The question here is which of 15 crystals that contain titanium has a density of states near the Fermi level of 0.46 states/eV per atom, within 0.06 states/eV per atom. The density of states near the Fermi level is calculated for one candidate at a time with PBEsol in ABINIT 10.8.3. Listed in the following table is the mean nearest-neighbour distance of each candidate, as obtained in earlier calculations.

```json
[
  {"candidate": "TiMo", "structure": "CsCl type", "mean nearest-neighbour distance (Å)": 2.7073},
  {"candidate": "Ti2InC", "structure": "P6_3/mmc", "mean nearest-neighbour distance (Å)": 2.3306},
  {"candidate": "TiNbN2", "structure": "P4/mmm", "mean nearest-neighbour distance (Å)": 2.1463},
  {"candidate": "TiS", "structure": "NiAs type", "mean nearest-neighbour distance (Å)": 2.4482},
  {"candidate": "TiTaNb2C4", "structure": "P4/mmm", "mean nearest-neighbour distance (Å)": 2.2071},
  {"candidate": "TiAl", "structure": "WC type", "mean nearest-neighbour distance (Å)": 2.8368},
  {"candidate": "TiSb", "structure": "zinc blende", "mean nearest-neighbour distance (Å)": 2.6738},
  {"candidate": "TiNbSi4", "structure": "I4/mmm", "mean nearest-neighbour distance (Å)": 2.5610},
  {"candidate": "Ti2TaW", "structure": "F-43m", "mean nearest-neighbour distance (Å)": 2.7703},
  {"candidate": "HfTi3N4", "structure": "Pmmm", "mean nearest-neighbour distance (Å)": 2.1149},
  {"candidate": "TiSb", "structure": "rock salt", "mean nearest-neighbour distance (Å)": 2.7628},
  {"candidate": "ZrTi2WN4", "structure": "P-3m1", "mean nearest-neighbour distance (Å)": 2.1512},
  {"candidate": "TiTa2SiC2", "structure": "I4mm", "mean nearest-neighbour distance (Å)": 2.2214},
  {"candidate": "TiTa3C4", "structure": "Cmmm", "mean nearest-neighbour distance (Å)": 2.1977},
  {"candidate": "TiAl2Ag", "structure": "P4/mmm", "mean nearest-neighbour distance (Å)": 2.7848}
]
```

For crystals that contain titanium, earlier results indicate that a larger mean nearest-neighbour distance usually comes with a higher density of states near the Fermi level. The search uses this as a guide. The first candidate is Ti2TaW, with a density of states near the Fermi level of 1.72 states/eV per atom. Next comes HfTi3N4, chosen for its smaller mean nearest-neighbour distance of 2.1149 Å because the last result was too high, and it yields 0.38 states/eV per atom. Linear estimation from the last two results gives a mean nearest-neighbour distance of about 2.1540 Å. Of the remaining crystals, ZrTi2WN4, at 2.1512 Å, lies nearest, and it yields 0.55 states/eV per atom. With the value too high, TiNbN2 follows, having a smaller mean nearest-neighbour distance of 2.1463 Å. It gives 0.46 states/eV per atom. With this result inside the tolerance, the search among crystals ends after four runs.